Calculations with PBEsol in VASP are used to find the thickness of a film with (11-20) faces for which MoN (WC type) attains a mean nearest-neighbour distance of 2.0741 Å, to within 0.0004 Å. The settings considered here are restricted to 4.3, 5.7, 7.1 and 8.5 Å.

The first run, at 4.3 Å, yields 2.0733 Å.

The first calculation used the setting at one end of the range and gave a value below the target. The search was accordingly restricted to the remaining side, where 5.7 Å yielded 2.0743 Å. The target is thus reached within the tolerance, and the search was completed after two runs.